**Picking a candidate from crystals that contain selenium by band gap**

Among 10 crystals that contain selenium, we want one whose band gap is 0.5 eV, within 0.1 eV. The band gap is calculated for each candidate in turn, with PBEsol in VASP.

We already have the formation energy of every candidate from earlier calculations. The table sums it up.

| candidate | formation energy (eV/atom) |
|---|---|
| Mg2CdSeS2 (Cmc2_1) | -1.11 |
| CsLiSe2 (P6_3/mmc) | -0.68 |
| RuTeSe (Pmn2_1) | -0.39 |
| Zn6Te2SeS3 (Pmm2) | -0.61 |
| Zn2SnTeSe2 (P-3m1) | -0.34 |
| Pb4SeS3 (R-3m) | -0.55 |
| Zr2SeN (R-3m) | -1.59 |
| Mg2AlAgSe4 (I-42m) | -0.90 |
| Pd4TeSeS6 (P1) | -0.30 |
| In3CuSb2Se2 (P-4m2) | -0.19 |

Earlier results for crystals that contain selenium show that a higher formation energy mostly goes with a smaller band gap. We use that to guide the choice.

Our first run is on In3CuSb2Se2, which gives 0.0 eV.

That is too low, so we move to a crystal with a lower formation energy: RuTeSe, at -0.39 eV/atom. It gives 0.5 eV.

The search is done, since this crystal is the match. Total: two runs.